Using PBEsol in SIESTA 5.4.2, we look for the share of O replaced by N at which the gap between filled and empty levels of Li2PdO2 (Immm) comes to 0.54 eV, with a tolerance of 0.03 eV. The crystal structures come from an earlier relaxation with PBE. We can only run the calculations at 0, 4.17, 6.25 and 10 %.

At 6.25 %, our first run yields 0.45 eV. We are below the target but cannot yet tell which way to go, so we run at 10 % as well. This gives 0.41 eV. The last step goes in the wrong direction, so we try 0 %, on the other side. This gives 0.99 eV. The runs at 0 % and 6.25 % fall on opposite sides of the target. We try 4.17 % in between and get 0.54 eV. The search stops here, with four runs in total, because this value matches 0.54 eV closely enough.